The task is to find, among 13 crystals of three elements, a crystal whose band gap is 2.9 eV to within 0.1 eV. I run HSE06@PBE calculations in GPAW for one candidate after another. The geometries were fixed in advance by a relaxation with PBE, and these calculations used them as they were. The table below gives the mean atomic mass of each candidate, which is known in advance.

| candidate | mean atomic mass (u) |
|---|---|
| TlAgTe (Pnma) | 147 |
| Ag2IBr (P4/mmm) | 106 |
| TaNbS5 (Pmn2_1) | 62 |
| Cs3HBr2 (P-6m2) | 93 |
| HfTeO4 (Cmmm) | 62 |
| Zr2TeO3 (Pmm2) | 60 |
| GaAgO2 (P6_3/mmc) | 52 |
| Zr2N2O (I4/mmm) | 45 |
| AlHO2 (Pmn2_1) | 15 |
| Pb5SeS4 (C2/m) | 124 |
| TaNb3N4 (Pmm2) | 64 |
| Cd6Te5Se (P31m) | 116 |
| GeSnO4 (Imm2) | 43 |

For crystals of three elements, earlier results suggest that the band gap is mostly smaller where the mean atomic mass is higher. I let this guide the search. The first candidate is TaNbS5. Its band gap comes out as 2.0 eV. Too low, so the next candidate should have a lower mean atomic mass. I pick Zr2N2O, with 45 u, which gives 2.9 eV. That matches the target of 2.9 eV, and I stop after two runs.